GaInSeS (R3m): adjusting strain along [11-20] under uniaxial stress to reach a chosen effective hole mass

The question here is which strain along [11-20] under uniaxial stress gives GaInSeS (R3m) an effective hole mass of 0.259 mₑ, within 0.005 mₑ. We calculate the effective hole mass with LDA, using SIESTA 5.4.2. The calculations use crystal structures that we relax beforehand with r2SCAN+D3(BJ). Our runs are limited to the settings -3, -1.5, 0, +1.5 and +3 %.

We start at +1.5 % and obtain 0.196 mₑ. We are below the target but cannot yet tell which way to go, so we run at 0 % as well. This gives 0.221 mₑ. We are moving the right way but have not yet reached the target, so we continue to −3 % and obtain 0.262 mₑ. The search stops here, with three runs in total, because this value matches 0.259 mₑ closely enough.